We want the biaxial strain in the (0001) plane that brings the in-plane stress of Co3NiSi4 (R3) to 5.65 GPa. A deviation of up to 1.00 GPa is accepted. The runs use PBE, in VASP. We can only run the calculations at -3, -1.5, +1.5 and +3 %.

At +3 %, the starting point, the value is 10.67 GPa. The current value is too high. It is known that more stretching needs more tensile stress. This points towards -1.5 %, which gives -6.30 GPa. A straight line through the last two runs reaches the target at about +1.7 %. The nearest setting available is +1.5 %. It gives 5.64 GPa. Done. At +1.5 % we get 5.64 GPa, which meets the target of 5.65 GPa.